For AlFe3 (Fm-3m), the strain along [111] under uniaxial stress was varied to bring the density to 7.30 g/cm³, within 0.01 g/cm³. Each run was a PBEsol calculation in VASP. For this question, the available settings were -3.6, -2.4, -1.2 and 0 %, and each run used one of these values.

At 0 %, the first calculation gave 7.12 g/cm³. At this point the value was too low. From physics, stretching a crystal usually lowers its density. Following this, -1.2 % was run next and gave 7.18 g/cm³. A linear estimate based on the last two runs gave about -3.6 %. The run at the nearest available setting, -3.6 %, gave 7.30 g/cm³. This met the target of 7.30 g/cm³ within the tolerance, so the search was complete.